The question is which of 12 crystals that contain aluminium has a volume per atom of 32.88 Å³ to within 0.30 Å³. The volume per atom is obtained candidate by candidate from MACE-MPA-0 calculations in MACE 0.3.16. What we know beforehand is the mean atomic mass of every candidate, listed here:

| candidate | structure | mean atomic mass (u) |
|---|---|---|
| Hf2Al3Ni | R-3m | 82.77 |
| La2YAlO6 | P-6m2 | 48.97 |
| Al5InP4N2 | Pm | 33.47 |
| TiAlCoCu | Pmmm | 49.33 |
| Al2B2PN3 | Pm | 18.57 |
| AlGaBi2 | P3m1 | 128.67 |
| ScVAl2 | Pmmm | 37.47 |
| AlInCu2O4 | P-6m2 | 41.61 |
| Hf4AlCdC2 | P-6m2 | 109.67 |
| CrAl2N3 | Pmmn | 24.66 |
| AlBi3O6 | Imm2 | 74.99 |
| ScAl3Ga2N6 | Cm | 29.12 |

For crystals that contain aluminium, earlier results indicate that the mean atomic mass and the volume per atom mostly rise together, with a higher mean atomic mass going with a larger volume per atom. We let this guide the search.

Beginning with AlBi3O6, we find a volume per atom of 15.02 Å³. Since the result is below the target, we turn to a crystal with a higher mean atomic mass, namely AlGaBi2 (128.67 u). It gives 33.02 Å³. The search is thus finished after two runs, since this crystal is the one we set out to find.